### Finding the biaxial strain in its plane that sets the band gap of MoTeSe (single layer)

The target is a band gap of 0.740 eV for MoTeSe (single layer), with a tolerance of 0.020 eV. The biaxial strain in its plane is varied, and each setting is calculated with PBE in CP2K. Only the values 0, +1, +2 and +3 % can be sampled in the calculations.

The first run, at 0 %, gives 1.197 eV.

Run one used the outermost setting, and the value came out too high. The remaining settings are all on one side. The search moved to +2 %. This run gave 0.897 eV.

From a straight line through the last two points, the target lies at about +3.0 %. The run at +3 % gives 0.743 eV.

This meets the target of 0.740 eV within the tolerance. The search ends.